# Which pressure gives PtIrGe2 (Pmn2_1) the wanted change in volume per atom

The question here is which pressure brings the change in volume per atom of PtIrGe2 (Pmn2_1) to -4.39 %, within 0.20 %. I ran r2SCAN in VASP to find it. The available runs cover 3, 6, 9 and 12 GPa and nothing in between.

My first calculation is at 6 GPa. It gives -3.02 %. The result lies above the target. I do not yet know which way to go, so I try 9 GPa, which gives -4.33 %. At 9 GPa I get -4.33 %, which meets the target of -4.39 %. In total I made two runs.